## Density of Zn3Al2Pd3 (Pmm2) as a function of pressure

The aim is to find the pressure at which Zn3Al2Pd3 (Pmm2) has a density of 8.224 g/cm³ to within 0.030 g/cm³. Each run is a PBE calculation in GPAW. Calculations are available only at 0, 3, 6, 9 and 12 GPa.

We start at 0 GPa and obtain 8.019 g/cm³.

The value so far is too low. Since pressure raises the density, the next run uses 3 GPa, which gives 8.205 g/cm³. The value of 8.205 g/cm³ at 3 GPa is within tolerance, so the search stops after two runs.